# Finding the strain along [0001] under uniaxial stress at which Na2SrSnO4 (P-6m2) has the minimum direct gap we want

Which strain along [0001] under uniaxial stress brings the minimum direct gap of Na2SrSnO4 (P-6m2) to 1.16 eV? We accept anything within 0.01 eV. To find out, we run PBE in VASP 6.6.1. There are runs at -1.6, -0.8, 0, +0.8 and +1.6 %. Those are the only settings we can use.

First try: 0 %. That gives 1.08 eV.

This falls short. One run cannot show the direction, so we check -1.6 %. It gives 1.00 eV.

A linear estimate from the last two points puts the target near +1.60 %. We run at +1.6 %, the closest available setting. That gives 1.16 eV.

This is close enough to 1.16 eV. We are done, after three runs.